The strain along [001] under uniaxial stress at which the density of VPt (Pmma) reaches 14.237 g/cm³, within 0.020 g/cm³, is sought by calculations with MEAM in LAMMPS. The available settings are limited to 0, +1.5, +3 and +4.5 %.

A value of 14.549 g/cm³ results from the initial run at 0 %. Because stretching a crystal usually lowers its density, and the value so far is too high, the search was moved to +1.5 %. A value of 14.434 g/cm³ was found. A straight-line estimate through the last two points gives about +4.1 %. The nearest available setting is +4.5 %, and it yields 14.236 g/cm³. This is within the tolerance, and the search ends after three runs.